We want to find the biaxial strain in the (001) plane at which MgZnSiO4 (Imma) has a mean nearest-neighbour distance of 1.8554 Å, allowing 0.0005 Å either way. Each run is a calculation with PBEsol in VASP. Runs are available at -1.6, -0.8, 0, +0.8 and +1.6 % and at no other settings.

To begin, we try +0.8 %. The result is 1.8564 Å. A value that is too high can be corrected with some basic physics: stretching a crystal usually moves its atoms apart. So we move to 0 %. This gives 1.8541 Å. This search does not succeed. The neighbouring settings 0 % and +0.8 % give results on either side of the target of 1.8554 Å, but both are outside the tolerance. The closer result belongs to +0.8 %, at 1.8564 Å. Joining the two results with a straight line, we would expect the target at about +0.45 %.